Calculations with PBE in VASP 6.6.1 were used to find at which share of Ta replaced by Sb the lattice parameter b of NaTaO3 (Pnma) came to 7.8262 Å, within 0.0030 Å. The runs were restricted to the following settings: 0, 25, 50 and 75 %.

The search began at 75 %, where the calculation gave 7.8047 Å.

The value from the first run was too low, and that run had already used a setting at the limit of the range. This left settings on one side only. The run with 50 % gave 7.8245 Å. This met the tolerance, and the search stopped after two runs.